### Screening crystals of three elements for a chosen value of the maximum zone-centre phonon frequency without LO shift

The task is to find, among 12 crystals of three elements, a crystal whose maximum zone-centre phonon frequency without LO shift is 346.88 cm⁻¹ to within 20.00 cm⁻¹. Candidates are computed one by one with r2SCAN+rVV10 in VASP. For each candidate the mean atomic mass is known in advance, as shown in the following table.

| candidate | structure | mean atomic mass (u) |
|---|---|---|
| BSbP2 | P-3m1 | 48.6 |
| TiBrN | Pmmn | 47.3 |
| TiMoN2 | Imm2 | 43.0 |
| GaInTe2 | P6_3mc | 109.9 |
| Ge2Sb2Te5 | P-3m1 | 114.1 |
| HfSnS4 | P-3m1 | 70.9 |
| HfTiS4 | P2/m | 59.1 |
| HfSeS | P2_1/m | 96.5 |
| Al3As2P | I-4m2 | 43.6 |
| Pb2SeS | P4/nmm | 131.4 |
| Sb2TeSe2 | R-3m | 105.8 |
| ZrSiC2 | R3m | 35.8 |

The choice is guided by what earlier results show for crystals of three elements, namely that a higher mean atomic mass mostly comes with a lower maximum zone-centre phonon frequency without LO shift.

For the first candidate, HfSeS, the calculation gives 314.24 cm⁻¹. The value is below the target, so we turn to a crystal with a lower mean atomic mass. For HfTiS4, at 59.1 u, the result is 351.98 cm⁻¹. This is the crystal we were looking for, and the search ends here.